**Target formation energy within crystals of 5 elements: candidate search**

The search covers 14 crystals of 5 elements, with a target formation energy of −2.8658 eV/atom and a tolerance of 0.1000 eV/atom. Calculations are made with PBEsol in VASP, one candidate at a time.

Values of volume per atom already calculated for the candidates are collected in the following table.

```
candidate               volume per atom (Å³)
Zn2Cd2TeSeS2 (P-42_1m)                 24.80
KLaNbBiO6 (F-43m)                      15.10
MgZnCd2Hg2O6 (Cm)                      15.07
Al2GaInAsP3 (Pm)                       22.14
SrCaZrRuO6 (Pmmm)                      12.74
YSc3AlInN6 (Pmm2)                      11.60
BaSrNbPbO6 (Pmmm)                      15.18
Mg2ZnHgTe3S (Pmm2)                     29.31
Sr3Zn6Sb3As2P (P31m)                   23.82
Sc2AlGa4InAs8 (Pm)                     24.78
Al3GaSbAs2P (Pm)                       23.64
ZrHfSiGeO8 (I-4m2)                     11.30
Zr2Hf2Si3GeO16 (P-4m2)                 11.01
ZrHfSiGeO8 (Imm2)                      10.60
```

Earlier results for crystals of 5 elements show that those with a larger volume per atom mostly have a higher formation energy. This is used to guide the choice of candidates. First, Mg2ZnHgTe3S is calculated. Its formation energy is −0.6096 eV/atom. Too high. A smaller volume per atom is chosen next, that of BaSrNbPbO6 (15.18 Å³), which yields −2.4452 eV/atom. A straight line through the last two points meets the target at a volume per atom of about 11.94 Å³. The nearest remaining crystal is YSc3AlInN6 (11.60 Å³), which gives −1.4197 eV/atom. YSc3AlInN6 does not follow the rule of thumb, as its result moved away from the target. The volume per atom thus does not account for everything, and the search is continued. Since the value is too high, ZrHfSiGeO8 (Imm2) is calculated next for its smaller volume per atom of 10.60 Å³. The result is −2.8102 eV/atom. The crystal sought is thus identified after four runs.